Calculations with r2SCAN+rVV10 in VASP determine the biaxial strain in the (0001) plane that brings the volume per atom of HfSe2 (CdI2 type) to 24.044 Å³ within 0.060 Å³. Of all settings, only -3, -2, -1 and 0 % can be used for runs.

At -2 % the value is 24.417 Å³. As stretching a crystal usually gives it more volume, a value that is too high points to -3 %. That run gives 24.026 Å³. The search is complete after two runs, as this result lies within tolerance.